### Screening crystals of four elements for a target effective hole mass

The question is which of 14 crystals of four elements has an effective hole mass of 0.291 mₑ, within 0.050 mₑ. We calculate the effective hole mass with LDA in VASP, one candidate at a time. We did not relax the structures with the same method. They had been relaxed with r2SCAN before these calculations.

Below are the values of minimum direct gap for all candidates, as obtained in earlier calculations.

| candidate | structure | minimum direct gap (eV) |
|---|---|---|
| BaCaTi2O6 | Amm2 | 2.29 |
| SrTiAl2O6 | R32 | 1.90 |
| Zn3HgSe2S2 | Cm | 0.30 |
| MgInAsSe | R3m | 0.43 |
| AgHgSI | Pmma | 1.12 |
| SiGeSn4O8 | P3m1 | 1.50 |
| BaZr2PbO6 | I-42m | 3.32 |
| Ba2TaAsO6 | Fm-3m | 2.28 |
| Sr3HfTiO7 | I4mm | 2.05 |
| Tl2SnPbF6 | P4/mmm | 0.75 |
| Zn5TeSe3S | Imm2 | 0.87 |
| Li2TaNbO6 | R3 | 3.53 |
| BaSrTi2O6 | Pmm2 | 2.02 |
| Zn4SiGeO8 | P3m1 | 1.89 |

Earlier results for crystals of four elements show that those with a larger minimum direct gap mostly have a larger effective hole mass. We use this to guide the choice of candidates. For the first candidate, Zn3HgSe2S2, the result is 0.154 mₑ. Since the value is too low, we picked Tl2SnPbF6, which has a larger minimum direct gap of 0.75 eV. The result is 0.261 mₑ. This time the result is within the tolerance: Tl2SnPbF6 has 0.261 mₑ, found after two runs.